Solving for biaxial strain in the (001) plane: the in-plane stress of Sn (diamond)

For Sn (diamond), we search for the biaxial strain in the (001) plane at which the in-plane stress equals 0.649 GPa within 0.100 GPa. All runs use MACE-MPA-0 in MACE 0.3.16. Runs are possible at -3, -1.5, +1.5 and +3 %, and at no other setting.

We start at -3 % and obtain -1.325 GPa. The current result is too low. We use the fact that more stretching needs more tensile stress and choose +1.5 % as the next setting. This run gives 0.585 GPa. This matches the target 0.649 GPa within the tolerance, so no further run is needed. The search uses two runs.